A search over pressure for a given shortest interatomic distance in HgO (P3_121)

The question is at which pressure the shortest interatomic distance of HgO (P3_121) reaches 2.031 Å, to within 0.001 Å. We answer it by calculation with PBEsol in the unnamed plane-wave code. It is worth stating the constraint explicitly: the only settings available for runs are -2, 0, 0.3, 0.7, 1.5 and 7.5 GPa.

At 0 GPa, the starting point, the result is 2.028 Å.

We are too low, but one run does not show which direction raises the value. A second run at 0.7 GPa gives 2.031 Å. With 2.031 Å at 0.7 GPa, the target is met. In total we needed two runs.